The aim was to find the pressure at which the volume per atom of SrCu2O3 (Cmmm) reached 12.402 Å³ within 0.030 Å³. This was determined from PBEsol calculations in Quantum ESPRESSO. The grid of settings comprised 0, 1.5, 3 and 4.5 GPa only.

Starting at 0 GPa, we obtained 12.966 Å³. The value obtained so far was too high. Since pressure lowers the volume per atom, the next run used 1.5 GPa, which gave 12.761 Å³. From the last two points, a linear estimate put the target at roughly 4.1 GPa. The closest setting, 4.5 GPa, was used next and gave 12.396 Å³. This lay close enough to the target of 12.402 Å³, and the search stopped after three runs.